Searching among crystals of space group R-3m for a given maximum zone-centre phonon frequency without LO shift

Which of 13 crystals of space group R-3m has a maximum zone-centre phonon frequency without LO shift of 187 cm⁻¹, within 30 cm⁻¹? To find out, the maximum zone-centre phonon frequency without LO shift is calculated with PBE in Quantum ESPRESSO for one candidate at a time.

The table that follows lists the mean nearest-neighbour distance of each candidate, taken from earlier calculations.

\begin{tabular}{lr}
\hline
candidate & mean nearest-neighbour distance (Å) \\
\hline
ScAlN2 & 2.13 \\
K2CdSe2O6 & 1.99 \\
LiGaO2 & 2.06 \\
AlCuO2 & 1.89 \\
Ti2O3 & 1.82 \\
Sr2TeO & 2.88 \\
MgCN2 & 1.48 \\
KBiO2 & 2.54 \\
MgSiN2 & 2.00 \\
NaSbF4 & 2.31 \\
YAlN2 & 2.22 \\
MgGeN2 & 2.10 \\
Ag2BrCl & 2.85 \\
\hline
\end{tabular}

Earlier results for crystals of space group R-3m show that those with a larger mean nearest-neighbour distance mostly have a lower maximum zone-centre phonon frequency without LO shift. This trend guides the choice of candidates.

A first calculation, for MgSiN2, yields a maximum zone-centre phonon frequency without LO shift of 751 cm⁻¹. With the last value too high, KBiO2 is taken next, as its mean nearest-neighbour distance (2.54 Å) is larger. The calculation yields 385 cm⁻¹. According to a straight line through the two most recent results, the target corresponds to a mean nearest-neighbour distance of about 2.83 Å. Of the crystals not yet calculated, Ag2BrCl, with 2.85 Å, lies nearest, and it gives 150 cm⁻¹. No further candidate remains whose mean nearest-neighbour distance lies between 2.54 Å and 2.85 Å, the range in which the results so far and the rule of the search locate a crystal with 187 cm⁻¹. The best approach to it was made by Ag2BrCl, at 150 cm⁻¹, and the search is concluded.